Sifting through crystals that contain magnesium in pursuit of a given reflectance at 589 nm

We look for a crystal with a reflectance at 589 nm of 36.14 %, within 1.00 %, among 11 crystals that contain magnesium, calculating one candidate after another with HSE06 in VASP. Here are the candidates alongside their minimum direct gap, as found in earlier calculations.

| candidate | structure | minimum direct gap (eV) |
|---|---|---|
| MgO | rock salt | 6.56 |
| MgSiO3 | Cmcm | 7.10 |
| Mg2C3 | Pnnm | 3.55 |
| MgSiP2 | I-42d | 2.00 |
| MgSiAs2 | I-42d | 1.84 |
| Mg5ZnO6 | P-6m2 | 4.60 |
| Mg4ZnHgAs4 | P3m1 | 0.82 |
| MgGeP2 | I-42d | 2.13 |
| Mg5CdO6 | P-6m2 | 3.27 |
| MgSn2SeS2 | I4/mmm | 1.12 |
| MgPbP2 | I-42d | 1.15 |

For crystals that contain magnesium, past results indicate that the minimum direct gap and the reflectance at 589 nm tend to move in opposite directions. A larger minimum direct gap therefore points to a lower reflectance at 589 nm, which informs the next choice. The search opens with MgO, and the result is 6.00 %. Too low, so we turn to a smaller minimum direct gap, choosing MgSiAs2 (1.84 eV), which gives 27.13 %. The last result is too low. Going to a smaller minimum direct gap means Mg4ZnHgAs4, with 0.82 eV, and its result is 38.90 %. From the last two results, the linear estimate is a minimum direct gap of about 1.06 eV. MgSn2SeS2 comes nearest among those not yet tried, with 1.12 eV, and gives 37.99 %. To bring the value down, the next choice has a larger minimum direct gap: MgPbP2, at 1.15 eV, giving 36.18 %. This crystal is the one the search set out to find.